Finding the biaxial strain in the (001) plane that gives ZrHf2SiO8 (I-4m2) a set volume per atom

The task: find the biaxial strain in the (001) plane that gives ZrHf2SiO8 (I-4m2) a volume per atom of 12.237 Å³, within 0.020 Å³. We calculate with PET-OMat-S in UPET. Our data set gives results at -1.5, -0.75, 0, +0.75 and +1.5 % only.

The first run, at +1.5 %, gives 12.490 Å³. Physics points the way here: stretching a crystal usually gives it more volume. With the value too high, we pick 0 %. The result is 12.243 Å³. We are within the tolerance now, and the search stops after two runs.